## Selecting among films with (010) faces that contain nickel by net spin moment per atom

The question to be answered is which of 15 films with (010) faces that contain nickel has a net spin moment per atom of 1.750 μB, within 0.080 μB. The net spin moment per atom is calculated for one candidate at a time with PBEsol in the unnamed plane-wave code. The following values of the density of states near the Fermi level are available from earlier calculations.

| candidate | crystal structure | film | DOS within 0.2 eV of the Fermi level (states/eV per atom) |
|---|---|---|---|
| NbNiO4(010) | P2/c | 10.9 Å | 0.38 |
| Mn2Fe3Co5Ni5(010) | – | 9 Å, Mn at the surface | 1.20 |
| Fe2Ni3PdB3(010) | – | 8 Å, Pd at the surface | 0.69 |
| FeNiB(010) | Ima2 | 5.0 Å | 0.88 |
| Fe2CoNi3B3(010) | – | 8 Å, Co at the surface | 0.83 |
| FeNi3B4(010) | Amm2 | 7.1 Å | 0.44 |
| Mn2CoNiP2(010) | P2_1/m | 6.8 Å | 0.73 |
| MnFe2Ni3B6(010) | – | 9 Å, Mn at the surface | 0.44 |
| Al6CoNiRu4(010) | Cmmm | 6.2 Å | 0.75 |
| Fe3CoNiPd(010) | Amm2 | 3.6 Å | 1.09 |
| CoNiB(010) | Ima2 | 9.8 Å | 0.95 |
| Fe5Ni(010) | Cmmm | 3.9 Å | 1.17 |
| Fe5CoNi2(010) | Cmm2 | 5.8 Å | 1.01 |
| FeNiB2(010) | Amm2 | 7.1 Å | 0.59 |
| Fe6Co5Ni(010) | Cmmm | 17.8 Å | 0.88 |

The selection is guided by earlier results for films with (010) faces that contain nickel, in which a higher density of states near the Fermi level mostly accompanies a larger net spin moment per atom.

A first calculation is made for MnFe2Ni3B6(010), giving 0.142 μB.

As the result is too low, CoNiB(010) is taken next, its density of states near the Fermi level of 0.95 states/eV per atom being higher. The calculation gives 0.165 μB.

This is too low, so a crystal with a higher density of states near the Fermi level is taken next: Mn2Fe3Co5Ni5(010), whose density of states near the Fermi level is 1.20 states/eV per atom. It gives 1.728 μB.

The crystal sought has thus been found, after three runs.